The task is to set the biaxial strain in the (110) plane so that the volume per atom of HgTe (zinc blende) is 37.84 Å³, give or take 0.04 Å³. We use PET-OMat-S calculations in UPET. The runs are limited to 0, +0.5, +1 and +1.5 %.

At 0 %, the first run gives 37.07 Å³. The result was too low, so the setting had to change. From physics, stretching a crystal usually gives it more volume. This points to +1 %, which gave 37.56 Å³. A linear estimate from the last two runs gives about +1.57 %. The closest setting we have is +1.5 %. The run there gives 37.81 Å³. That is close enough to the target of 37.84 Å³. The search stops here.